# Searching crystals that contain sulfur for a target density

The search is for a crystal among 9 crystals that contain sulfur whose density is 3.162 g/cm³, within 0.100 g/cm³. Candidates are calculated one at a time with PBEsol in VASP.

For all candidates, the mean atomic mass is known beforehand. It is listed below.

```
candidate      structure  mean atomic mass (u)
Mg4Ga2Ag2Se7S         Pm                    65
LiScVS4             P2/m                    33
Mg5SeS4              R3m                    33
TaInS2             P-6m2                    90
Cd2Ge2TeS3          Pmmm                    74
Zn3Si2GeC3S3        P31m                    38
Zn4Be2Se3S3           Cm                    51
Ba2Ni2S2OF2       I4/mmm                    57
BaHfS3              P4mm                    82
```

Earlier results for crystals that contain sulfur show that those with a higher mean atomic mass mostly have a higher density. This relation guides the choice among the candidates.

The calculation for the first candidate, Zn4Be2Se3S3, yields 4.480 g/cm³.

The value exceeds the target, so the search moves to a lower mean atomic mass, taking LiScVS4 (33 u). Its result is 3.112 g/cm³.

This crystal meets the target, and the search ends after two runs.